Search among crystals that contain strontium for a target bulk modulus

PBEsol calculations in the unnamed plane-wave code are run one candidate at a time to find which of 12 crystals that contain strontium has a bulk modulus of 81.4 GPa, within 5.0 GPa.

Values of the formation energy from earlier calculations are collected below for all candidates.

| candidate | structure | formation energy (eV/atom) |
|---|---|---|
| Sr2NiCuSb2 | P-6m2 | -0.6730 |
| Sr2CdSe2F2 | P-4m2 | -2.4402 |
| Sr2ScNbO6 | Fm-3m | -3.1981 |
| BaSrRh4Ge4 | C2/m | -0.7803 |
| Sr2MnAlO5F | Pmmm | -2.7927 |
| Sr3PbO4 | Pm-3m | -2.3815 |
| Sr4MnPdO6 | C2/m | -2.3011 |
| BaNa3Sr2P3 | Amm2 | -0.8159 |
| SrZrTi2O6 | P4/mmm | -2.8808 |
| Sr2NiCuAs2 | P-6m2 | -0.8010 |
| Ba2SrTi3O9 | P-3m1 | -3.2303 |
| SrHfP2 | R-3m | -1.2382 |

The choice is guided by earlier results for crystals that contain strontium: those with a higher formation energy mostly have a lower bulk modulus.

The search begins with Sr2MnAlO5F, which gives 169.7 GPa.

SrHfP2 follows, as its formation energy of -1.2382 eV/atom is higher and the last result was too high. The result is 83.5 GPa.

Here the result falls within the tolerance, identifying this crystal as the one looked for.